## Screening films with (10-10) faces for a target surface energy

Which of 10 films with (10-10) faces has a surface energy of 2.6 J/m², within 0.1 J/m²? The surface energy is calculated with PET-OMAD-S in UPET for one candidate at a time. Earlier calculations give the following values of mean nearest-neighbour distance for the candidates.

| candidate | crystal structure | film | mean nearest-neighbour distance (Å) |
|---|---|---|---|
| Zn3Se2S(10-10) | P6_3mc | 10.3 Å | 2.341 |
| NbCrGe(10-10) | P-62m | 17.4 Å | 2.491 |
| CaHgSb(10-10) | P-62m | 20.7 Å | 3.024 |
| HfNbAlC(10-10) | P-3m1 | 8.3 Å | 2.310 |
| ZnTe(10-10) | wurtzite | 7.5 Å | 2.565 |
| LiAuSn2(10-10) | P-3m1 | 11.2 Å | 2.687 |
| Zr3HfNb2C3N3(10-10) | P31m | 9.5 Å | 2.140 |
| Pd2Ge(10-10) | P-62m | 11.6 Å | 2.492 |
| MgZnSe2(10-10) | P6_3mc | 10.8 Å | 2.429 |
| PdIr5(10-10) | P-3m1 | 4.7 Å | 2.559 |

Guide for the choice: in earlier results on films with (10-10) faces, those with a larger mean nearest-neighbour distance mostly had a lower surface energy.

Candidate 1, Zr3HfNb2C3N3(10-10): surface energy 3.0 J/m².

Above target. HfNbAlC(10-10), whose mean nearest-neighbour distance is larger at 2.310 Å, gives 2.5 J/m².

This crystal matches the target of 2.6 J/m². The search ends after two runs.